The goal was to identify which of 11 crystals of four elements has a maximum zone-centre phonon frequency without LO shift of 932 cm⁻¹ to within 30 cm⁻¹. For this purpose, the maximum zone-centre phonon frequency without LO shift was calculated with SevenNet-l3i5 in SevenNet, one candidate after another. Values of the volume per atom for all candidates are available from earlier calculations and are listed below.

```
candidate,structure,volume per atom (Å³)
ScGaIn2O6,P-6m2,12.63
La2MnFeO6,P4/mmm,12.32
ScZrVMn,Pmmm,17.51
HfSi5SnC5,P3m1,13.25
Ti2TaWSi4,Pmm2,15.23
Al3Ga3As2P4,Pmm2,21.66
Li4ZrS3O,Cmc2_1,17.96
Al2GaB3N6,P3m1,8.46
BaSc2NbO6,R32,13.82
SrCaSn2Se6,Fm-3m,29.41
ZnIn4CdO8,F-43m,13.91
```

Since earlier results for crystals of four elements show that a lower maximum zone-centre phonon frequency without LO shift is mostly found where the volume per atom is larger, the search was directed accordingly.

1. The search started with ScGaIn2O6, whose maximum zone-centre phonon frequency without LO shift comes out as 611 cm⁻¹.
2. The value falls short of the target, and we therefore selected Al2GaB3N6, whose volume per atom of 8.46 Å³ is smaller. Its calculation gives 1127 cm⁻¹.
3. Going by a linear estimate through the last two results, the target lies at a volume per atom near 10.04 Å³. Among the remaining crystals, La2MnFeO6 is closest with 12.32 Å³, and it gives 627 cm⁻¹.

With the aim of reaching 932 cm⁻¹, the search was guided by a rule that, together with the values computed so far, narrows the volume per atom of the wanted crystal to between 8.46 Å³ and 12.32 Å³. Since no candidate left untried has a volume per atom in this window, the search stops at this point. In three runs, the nearest value was 1127 cm⁻¹, found for Al2GaB3N6.